### A crystal with a specified formation energy from among crystals that contain aluminium

The aim was to identify, among 10 crystals that contain aluminium, a crystal whose formation energy is -1.39 eV/atom to within 0.02 eV/atom, with each candidate calculated in turn by LDA in Quantum ESPRESSO 7.5. From earlier calculations, the mean nearest-neighbour distance is available for all candidates. These values are listed below.

```json
[
  {"candidate": "AlAg (R-3m)", "mean nearest-neighbour distance (Å)": 2.74},
  {"candidate": "NbAlCo2 (P4/mmm)", "mean nearest-neighbour distance (Å)": 2.47},
  {"candidate": "AlCo (CsCl type)", "mean nearest-neighbour distance (Å)": 2.42},
  {"candidate": "YAlN2 (P-6m2)", "mean nearest-neighbour distance (Å)": 2.13},
  {"candidate": "Ta3AlRu2 (P4/mmm)", "mean nearest-neighbour distance (Å)": 2.71},
  {"candidate": "TaAlCoRu (P4mm)", "mean nearest-neighbour distance (Å)": 2.57},
  {"candidate": "AlGaNi12Si2 (I4/mmm)", "mean nearest-neighbour distance (Å)": 2.41},
  {"candidate": "NbAl3 (I4/mmm)", "mean nearest-neighbour distance (Å)": 2.68},
  {"candidate": "Al3Co2Ir (P-3m1)", "mean nearest-neighbour distance (Å)": 2.44},
  {"candidate": "TiAl2 (I4_1/amd)", "mean nearest-neighbour distance (Å)": 2.69}
]
```

Since earlier results for crystals that contain aluminium show that a larger mean nearest-neighbour distance mostly goes with a higher formation energy, the candidates are chosen with this in mind.

The search starts with Al3Co2Ir, which yields a formation energy of -0.74 eV/atom. Being too high, this led us to a candidate with a smaller mean nearest-neighbour distance, namely YAlN2 (2.13 Å), for which the calculation gives -1.39 eV/atom. The search therefore ends with this crystal, which is the one that was sought.